We search for the strain along [110] under uniaxial stress that gives Ni3Cu (I4/mmm) a transverse strain of 0.8 % within 0.1 %. The transverse strain is calculated with MEAM in LAMMPS. Only the settings -3, -1.5, +1.5 and +3 % are available for calculation.

The search starts at +1.5 %, which gives −0.4 %. The search has so far given a value that is too low. We used the fact that a crystal that is stretched in one direction usually shrinks across it to choose the next setting. That setting is −1.5 %. The result is 0.4 %.

A linear estimate from the last two runs places the target near −3.0 %. The run at −3 %, the nearest available setting, gives 0.8 %. The target is met within the tolerance. The search ends with this run.

Every run described above appears in the table below, listed in the order it was made.

```
strain (%)  transverse strain (%)
1.5                          −0.4
−1.5                          0.4
−3                            0.8
```